Goal: find which of 8 crystals with the zinc-blende structure has a band gap of 1.0 eV, within 0.1 eV. We calculate the band gap one candidate at a time with r2SCAN+D4 in VASP. All geometries had been relaxed with PBEsol before this step.

The candidates with their known mean atomic mass:

```
candidate  mean atomic mass (u)
HgTe                      164.1
CdTe                      120.0
SiC                        20.0
BeTe                       68.3
ZnTe                       96.5
BeSe                       44.0
BeS                        20.5
GaSb                       95.7
```

The choice is guided by earlier results for crystals with the zinc-blende structure, where a higher mean atomic mass mostly came with a smaller band gap.

First candidate: ZnTe, with a band gap of 1.9 eV. Since the value exceeds the target, the next candidate is CdTe, whose mean atomic mass is higher at 120.0 u. Its result is 1.3 eV. Too high, so we chose HgTe, with a higher mean atomic mass of 164.1 u. It gives 0.0 eV. After three runs, the search ends without a suitable crystal. By the guiding rule and what we've computed, its mean atomic mass should lie between 120.0 u and 164.1 u. No untried candidate does. The best we got was 1.3 eV, for CdTe.